We want to find the biaxial strain in the (001) plane at which the Fermi velocity of TiNbC2 (P4/mmm) reaches 6.124 ×10⁵ m/s, within 0.020 ×10⁵ m/s. To answer this, we run optB88-vdW calculations in SIESTA. We take the crystal structures as relaxed earlier with PBEsol. For this question, results are available only for 0, +1.5, +3 and +4.5 %.

We begin at +4.5 %, which gives 5.993 ×10⁵ m/s. Since the first run sat at an extreme setting and gave too low a value, only one direction is left to search. The next run used +3 %. It gave 6.136 ×10⁵ m/s. That lies close enough to the target of 6.124 ×10⁵ m/s, and the search is complete after two runs.